I have 11 crystals that contain indium to choose from and want one with a maximum zone-centre phonon frequency without LO shift of 662.3 cm⁻¹, within 20.0 cm⁻¹. The maximum zone-centre phonon frequency without LO shift is calculated with PBEsol in VASP, candidate by candidate. Earlier calculations give the volume per atom of each candidate, listed in the table below.

| candidate | structure | volume per atom (Å³) |
|---|---|---|
| Li2InCu | Heusler | 14.85 |
| AlInCO | P6_3mc | 12.30 |
| YAl2InN4 | P3m1 | 13.44 |
| InCuSn2 | P4/mmm | 22.19 |
| In3As2N | I-4m2 | 23.28 |
| AlInSbP | R3m | 27.21 |
| In2AgAuS4 | I-4 | 23.70 |
| GaIn3AsN3 | P3m1 | 17.00 |
| In4Sb3As | P-43m | 33.00 |
| GaInB2N4 | I-4 | 8.92 |
| YIn4N5 | I4/m | 12.94 |

I choose the next candidate using a trend from earlier results: in crystals that contain indium, a larger volume per atom mostly comes with a lower maximum zone-centre phonon frequency without LO shift.

For YIn4N5, the first crystal I calculate, the result is 535.5 cm⁻¹. To bring the value up, I go to a crystal with a smaller volume per atom: GaInB2N4 (8.92 Å³). It gives 852.4 cm⁻¹. If I draw a straight line through the last two results, the target falls at a volume per atom of about 11.33 Å³. The closest remaining candidate is AlInCO, at 12.30 Å³, and it yields 788.6 cm⁻¹. Here the search comes to an end with no crystal found. Everything I have computed, read together with the rule I followed, points to a volume per atom between 12.30 Å³ and 12.94 Å³. None of the candidates I have left untried lies there. The closest value came from AlInCO, with 788.6 cm⁻¹.